Selection by effective electron mass within a set of crystals that contain titanium

The question is which of 12 crystals that contain titanium has an effective electron mass of 0.775 mₑ, within 0.060 mₑ. The effective electron mass is calculated one candidate at a time with TPSS in VASP.

The band gap of each candidate is known from earlier calculations. The values are listed below.

\begin{tabular}{lrr}
\hline
candidate & structure & band gap (eV) \\
\hline
Ba3ZrTi2O9 & Amm2 & 2.535 \\
Ba3HfTi2O9 & Amm2 & 2.488 \\
Zr2HfTiO8 & P1 & 2.852 \\
HfTiSn2O6 & Fm-3m & 1.787 \\
Sr3Ti2SnO9 & P4/mmm & 1.942 \\
BaSrHfTiO6 & Pmm2 & 2.541 \\
Y4HfTi2SnO14 & C2/m & 3.095 \\
BaCaZrTiO6 & F-43m & 2.490 \\
Ca2TiPbO6 & P4/mmm & 0.586 \\
HfTiPb2O6 & Fm-3m & 2.463 \\
HfTiGe2O6 & Fm-3m & 1.771 \\
BaSrTiSnO6 & Pmm2 & 2.786 \\
\hline
\end{tabular}

Earlier results for crystals that contain titanium show that those with a larger band gap mostly have a larger effective electron mass. This trend guides the choice of candidates.

The first candidate is Ba3HfTi2O9. Its effective electron mass comes out as 1.775 mₑ. This is too high. A crystal with a smaller band gap is next: HfTiGe2O6, with 1.771 eV. It gives 0.274 mₑ. A straight line through the last two results puts the target at a band gap of about 2.010 eV. Of the crystals left, Sr3Ti2SnO9 comes nearest with 1.942 eV, and it gives 0.636 mₑ. The result falls short of the target. So we choose HfTiPb2O6, whose band gap is larger at 2.463 eV. Its result is 0.801 mₑ. This crystal meets the requirement. The search ends after four runs.